# Finding the strain along a shortest lattice vector under uniaxial stress that gives WS2 (single layer) the wanted maximum zone-centre phonon frequency without LO shift

At which strain along a shortest lattice vector under uniaxial stress does WS2 (single layer) have a maximum zone-centre phonon frequency without LO shift of 413 cm⁻¹? We accept a deviation of 1 cm⁻¹. The calculations use MACE-MPA-0 in MACE 0.3.16. The available settings are 0, +1.5, +3 and +4.5 %. No other values can be used.

The first run is at 0 %. It gives 421 cm⁻¹.

Our first run took an end setting. The value came out too high. So we can only move in one direction. We try +1.5 % and get 417 cm⁻¹.

We draw a straight line through the last two results. It meets the target at about +3.0 %. We run at +3 %, the closest setting we have, and get 413 cm⁻¹.

That meets the target of 413 cm⁻¹. No more runs are needed.

Here are all the runs, listed in the order in which they were done.

```
strain (%)  max. phonon at Γ, no LO shift (cm⁻¹)
0                                            421
1.5                                          417
3                                            413
```